Finding a crystal with a chosen Fermi velocity among crystals of space group P3m1 that contain cobalt

We have 8 crystals of space group P3m1 that contain cobalt and want one whose Fermi velocity is 2.44 ×10⁵ m/s, give or take 0.02 ×10⁵ m/s. We calculate the Fermi velocity for one candidate after another with LDA in GPAW 26.7.0. We take the crystal structures as relaxed beforehand with PBEsol, and compute everything here on top of them.

We start with what we have, the mean atomic mass of every candidate:

<table>
<tr><th>candidate</th><th>mean atomic mass (u)</th></tr>
<tr><td>CoNiMo</td><td>71.2</td></tr>
<tr><td>AlCo</td><td>43.0</td></tr>
<tr><td>CoNiCu2</td><td>61.2</td></tr>
<tr><td>Co2NiPt</td><td>92.9</td></tr>
<tr><td>CoNiPd2</td><td>82.6</td></tr>
<tr><td>CoNiPt</td><td>104.2</td></tr>
<tr><td>CoNiPt2</td><td>126.9</td></tr>
<tr><td>CoNiRu2</td><td>79.9</td></tr>
</table>

Among crystals of space group P3m1 that contain cobalt, a higher mean atomic mass mostly goes with a higher Fermi velocity, judging by earlier results. That guides our choice here.

We begin with CoNiPd2 and get 2.79 ×10⁵ m/s.

That lands too high. We choose AlCo, which has a lower mean atomic mass of 43.0 u, and get 2.44 ×10⁵ m/s.

Here we find it: this is the crystal we are after.